## Search of crystals that contain molybdenum for a set value of effective electron mass

This section records a search among 8 crystals that contain molybdenum for one with an effective electron mass of 0.9 mₑ, with a tolerance of 0.1 mₑ. Candidates are calculated one after another with PBEsol using VASP.

The table below gives the band gap of each candidate, taken from earlier calculations.

```
candidate  structure  band gap (eV)
BaMoS4        I4_1/a          0.964
SrMoS4        I4_1/a          0.706
Ta2MoO8         Cmm2          1.264
BeMoO4         F-43m          4.011
CaMoS4        I4_1/a          0.426
CsFeMo2O8      P-3m1          0.813
MgMoN2      P6_3/mmc          0.734
KLiMoO4           Cm          4.023
```

Earlier results for crystals that contain molybdenum show that those with a larger band gap mostly have a larger effective electron mass. This trend, which holds for crystals that contain molybdenum, guides the choice of candidates. First, BeMoO4 is calculated, giving an effective electron mass of 4.0 mₑ. Too high, so the search moves to a smaller band gap. CaMoS4, at 0.426 eV, yields 0.9 mₑ. CaMoS4 meets the target with 0.9 mₑ.